Finding a crystal with a given density among crystals that contain germanium

Calculations with Tersoff in LAMMPS were run on 10 crystals that contain germanium, one at a time, to find one whose density reached 4.70 g/cm³ within 0.07 g/cm³. Known beforehand, the mean atomic mass of each candidate is listed below.

```
candidate           mean atomic mass (u)
SiGe3 (R3m)                         61.5
Si15Ge (P3m1)                       30.9
SiGe7 (C2/m)                        67.1
Si2Ge (C2/m)                        42.9
SiGe2 (I-4m2)                       57.8
SiGe (zinc blende)                  50.4
SiGe15 (Pm)                         69.8
Si5Ge2 (Cm)                         40.8
Si5Ge9 (R3m)                        56.7
SiGe3 (P-4m2)                       61.5
```

Among crystals that contain germanium, a higher mean atomic mass had mostly gone with a higher density in earlier results. The search was steered by this. The first crystal calculated was Si5Ge9, with a result of 4.35 g/cm³. The last result was below the target. Next was SiGe3 (R3m), chosen for its higher mean atomic mass of 61.5 u, and it gave 4.66 g/cm³. The value fell within the tolerance, so the search ended with this crystal.